Reaching a target pressure in Re (Pm-3m) by varying the volume per atom

We want the volume per atom at which Re (Pm-3m) has a pressure of −21.2 GPa. A deviation of up to 3.0 GPa is acceptable. The calculations use PBEsol in VASP 6.6.1. Only the settings 15.329, 15.995, 16.075, 16.618, 16.674, 17.18, 17.995 and 18.661 Å³ are open to us.

The starting point is 16.674 Å³. There the value is −0.8 GPa.

At this point the value is too high. A known fact helps here: a smaller volume means a higher pressure. It points the search toward 17.995 Å³. The value for 17.995 Å³ is −19.5 GPa. This meets the target within the tolerance. The search took two runs.